To find the pressure giving MgZnPI (P3m1) a minimum direct gap of 0.90 eV (tolerance 0.02 eV), a series of PBE calculations was run in GPAW 26.7.0. Runs are limited to 0, 2, 4 and 8 GPa.

The first run, at 0 GPa, gives 0.85 eV. The first run used a setting at one end of the range, and its result was too low. Only settings on one side of it remain, so 4 GPa is run next. It gives 0.99 eV.

A linear estimate from the last two points puts the target near 1.4 GPa. The run at 2 GPa, the closest available setting, gives 0.90 eV. The result is within the tolerance, so no further runs are needed. Total: three runs.